Finding the biaxial strain in the (001) plane that gives Zn4HgTeSe4 (Imm2) a chosen band gap

Here the task is to find the biaxial strain in the (001) plane that brings the band gap of Zn4HgTeSe4 (Imm2) to 0.29 eV, with a tolerance of 0.01 eV. The runs are done with PBE in Quantum ESPRESSO. For this question I work with the settings -2.4, -1.2, 0, +1.2 and +2.4 % only, because those are the ones at which a run can be done.

My first calculation is at 0 %. It gives 0.35 eV.

Too high, then. I do not yet know which way to move, so I try −2.4 %, which gives 0.29 eV.

This is near enough to 0.29 eV, and the search is finished.